## Choice of the strain along [0001] under uniaxial stress for a wanted mean nearest-neighbour distance in ZrHf2BC2 (P3m1)

The strain along [0001] under uniaxial stress is sought at which the mean nearest-neighbour distance of ZrHf2BC2 (P3m1) reaches 2.348 Å, within 0.001 Å. This is answered by calculations with PBE in VASP 6.6.1. No settings other than -1, 0, +1 and +2 % can be used for the runs.

At 0 %, a first value of 2.342 Å is obtained. +1 % is chosen next. The reason is that the current value is too low and stretching a crystal usually moves its atoms apart. The run at +1 % gives 2.345 Å. A straight line through the last two results points to about +2.0 %. The closest available setting, +2 %, gives 2.348 Å. The target of 2.348 Å is therefore reached within the tolerance. The search stops here.